Search for a target minimum direct gap among crystals of four elements

Calculations with r2SCAN+D3(BJ) in the unnamed plane-wave code determine the minimum direct gap of 11 crystals of four elements, one at a time, until one comes to 3.02 eV, within 0.10 eV. The table lists the formation energy of each candidate from earlier calculations.

```
candidate   structure  formation energy (eV/atom)
Sb4Te4SeS        P2/m                       −0.20
WMoSe2S2        P-6m2                       −0.83
Ca2TaInO6      P4/mmm                       −2.80
MgGaInO4          R3m                       −2.29
Zn4Hg4SeS7       P3m1                       −0.59
K4CdAsP           R3m                       −0.51
SrAgBiSe3      P2_1/m                       −0.99
ZnAl2SiO6        I4/m                       −2.15
Mg2SiSnO6          R3                       −2.66
AlInCu2O4       P-3m1                       −1.70
Ca2TaTlO6      P4/mmm                       −2.41
```

Earlier results for crystals of four elements show that those with a higher formation energy mostly have a smaller minimum direct gap. This trend guided the choice of candidates. The first candidate is AlInCu2O4, with a minimum direct gap of 1.86 eV. With the value too low, the next candidate is Ca2TaTlO6, with a lower formation energy (−2.41 eV/atom). It yields 3.01 eV. This crystal satisfies the target, and no further candidates are needed.